**A hunt through crystals of space group R3 that contain chlorine for a given band gap**

We have 10 crystals of space group R3 that contain chlorine and want one with a band gap of 2.03 eV, give or take 0.05 eV. Each candidate gets its own PBEsol calculation in VASP 6.6.1. We already know the mean atomic mass for all candidates. Here are the values.

| candidate | mean atomic mass (u) |
|---|---|
| MnCdAu2Cl6 | 77.4 |
| MnIn2CdCl6 | 61.0 |
| MnCdAg2Cl6 | 59.6 |
| Zn2Ge2N3Cl3 | 42.4 |
| Mg2Ge2N3Cl3 | 34.2 |
| Hg2Ge2N3Cl3 | 69.5 |
| Ag3SCl | 78.2 |
| Cd2Ge2N3Cl3 | 51.8 |
| MnCdCu2Cl6 | 50.7 |
| NaLiMn2Cl6 | 35.3 |

The search draws on a trend in earlier results for crystals of space group R3 that contain chlorine. Those with a higher mean atomic mass mostly show a smaller band gap.

For MnIn2CdCl6, the first candidate, the calculation returns 1.74 eV. To raise the value, we try Cd2Ge2N3Cl3, with a mean atomic mass of 51.8 u, which is lower. It returns 1.08 eV. Here the rule of thumb fails: Cd2Ge2N3Cl3 lands further from the target, and the mean atomic mass proves only a rough guide. The search continues. Since the value lies below the target, we choose NaLiMn2Cl6 for its lower mean atomic mass, 35.3 u. Its result is 2.00 eV. This is the crystal the search is after, found after three runs.